We search 10 point defects in crystals that contain selenium for a change in volume per atom of 1.3 %, within 0.1 %, calculating one candidate after another with PET-MAD-S 1.6 in UPET. Here is the distance to the site's neighbours of each candidate, as found in earlier calculations.

```
candidate	crystal structure	defect	mean distance to neighbours (Å)
AgBiSe2	R-3m	12.5% Sb	2.9762
TiSn3Se4S4	Cm	Br-doped, cell of 24 atoms	2.8610
Cu3SbSe4	I-42m	As-doped, cell of 32 atoms	2.4813
GaCuSeS	P3m1	11.1% As	2.4143
Zn5Se2S3	R3m	6.67% Ga	2.3690
Sn2Pb3Se3S2	Cm	Bi-doped, cell of 30 atoms	2.9204
CdCu2GeSe4	I-42m	Al-doped, cell of 32 atoms	2.3919
Zn2Cd2SeS3	Pm	25% In	2.5408
Cd3Se2S	Cm	8.33% Br	2.8906
CdPbSeS	R3m	In-doped, cell of 28 atoms	2.7537
```

The choice follows a trend seen for point defects in crystals that contain selenium. Earlier results show that a larger distance to the site's neighbours mostly comes with a larger change in volume per atom. Starting with Zn2Cd2SeS3 with 25% In, we get 1.1 %. Since that is too low, we choose In-doped CdPbSeS, with a larger distance to the site's neighbours of 2.7537 Å, and obtain -0.2 %. In-doped CdPbSeS went the wrong way despite its distance to the site's neighbours. So distance to the site's neighbours alone does not decide it, and the search goes on. Since that is too low, we choose Bi-doped Sn2Pb3Se3S2, with a larger distance to the site's neighbours of 2.9204 Å, and obtain 1.3 %. The search stops with this crystal, since it is the one we were looking for.